**Tuning Ta3Nb4VN8 (Cm) to a set Young's modulus through the share of N replaced by C**

This entry searches for the share of N replaced by C at which Ta3Nb4VN8 (Cm) has a Young's modulus of 230.87 GPa, within 4.00 GPa. All runs use MACE-MPA-0 in MACE 0.3.16. Runs are available only at 25, 62.5, 75 and 100 %.

First run: 62.5 %, giving 245.46 GPa.
That is too high. One run does not show which way to go. A second run is made at 100 %. It gives 219.89 GPa.
A linear estimate from the last two runs puts the target at about 84 %. The next run is at 75 %, the nearest setting. Result: 230.21 GPa.
That is close enough to 230.87 GPa. Search done after three runs.